### Refractive index at 589 nm of Ge3PbTe4 (R3m) as a function of pressure

For Ge3PbTe4 (R3m), the pressure is sought at which the refractive index at 589 nm equals 5.742, with a tolerance of 0.060. The values are obtained from calculations with r2SCAN (shifted to the PBEsol0 gap) in VASP 6.6.1. For this purpose, computations are limited to the values 0, 1, 2 and 3 GPa.

The search begins at 3 GPa, where the result is 6.903. The search began at the edge of the range of settings, where the computed value proved too high. All remaining candidates lie on a single side, and among them 2 GPa is examined next, with a result of 6.636. Although the previous step moved toward the target, it fell short. The search continues further at 1 GPa, which yields 6.227. A straight line through the last two runs reaches the target at about -0.2 GPa. The nearest available setting is 0 GPa, which gives 5.749. This agrees with the target within the tolerance, so no further calculation is required.